What we set out to find was the biaxial strain in the (001) plane that brought the minimum direct gap of Si11Sn (P-4m2) to 0.74 eV within 0.02 eV, using HSE06 calculations in VASP. Before any of this, the crystal structures had been relaxed with PBEsol. Only the settings 0, +1, +2 and +3 % are admissible for the calculations.

To begin with we ran at +3 %, and the result was 0.55 eV. That first run, at the outermost setting, gave a value that was too low. Nothing lay past it, so we went the other way to +1 %, and the result was 0.85 eV.

We drew a straight line through the last two points, which hit the target near +1.7 %. We ran at +2 %, the closest setting we had, and got 0.74 eV. That fell inside the tolerance, and we were done after three runs.